One at a time, 17 crystals of four elements are calculated with SCAN in VASP 6.6.1 until one has a formation energy of -3.244 eV/atom, within 0.100 eV/atom.

Each candidate comes with a known mean atomic mass, listed below.

```
candidate    structure  mean atomic mass (u)
BaZrAl2O6       P4/mmm                 37.85
TaNbCN          P4/mmm                 74.97
Sc3Al3Ga2Ni      P-62m                 45.99
SrTi2SnO6       P4/mmm                 39.81
YScGa2N4           I-4                 41.17
CaZrAl2O6          R32                 28.13
LuTa2AlO8           P2                 57.65
LiY3Te2S3        P-62m                 69.45
TiAlCoNi          P4mm                 48.12
Sr2ZrSnO6         I4/m                 48.12
La2HSe2F         P-6m2                 75.96
Ta2W2Si5Ge3         Pm                 90.66
ZnBeSn2As4       I-42m                 76.44
Ca2HfTiO6       P4/mmm                 40.25
LaAl2BiO6        P-3m1                 49.78
Sc3Al3Ga2Ir      P-62m                 60.83
Cd3TeSeS          P3m1                 95.98
```

In earlier results for crystals of four elements, mean atomic mass and formation energy mostly rise together, a higher mean atomic mass coming with a higher formation energy. The next candidate is chosen accordingly.

1. The first result, for La2HSe2F, is -2.548 eV/atom.
2. The value is too high, so LiY3Te2S3 is tried next for its lower mean atomic mass of 69.45 u. It gives -1.549 eV/atom.
3. Moving to LiY3Te2S3 took the result away from the target, so the mean atomic mass is only a rough guide. The search goes on. Since the value is too high, we choose YScGa2N4, whose mean atomic mass is lower, at 41.17 u. Its result is -1.121 eV/atom.
4. The step to YScGa2N4 went away from the target despite the rule of thumb. Since the mean atomic mass is not all that counts, the search goes on. To lower the result, a candidate with a lower mean atomic mass was selected: CaZrAl2O6, with 28.13 u. It gives -3.455 eV/atom.
5. Too low. Moving to a higher mean atomic mass, the next candidate is SrTi2SnO6 (39.81 u), which yields -2.975 eV/atom.
6. A linear estimate from the last two results points to a mean atomic mass of about 33.26 u. The nearest remaining candidate is BaZrAl2O6, at 37.85 u, which gives -3.264 eV/atom.

This is the crystal that was looked for, and the search ends.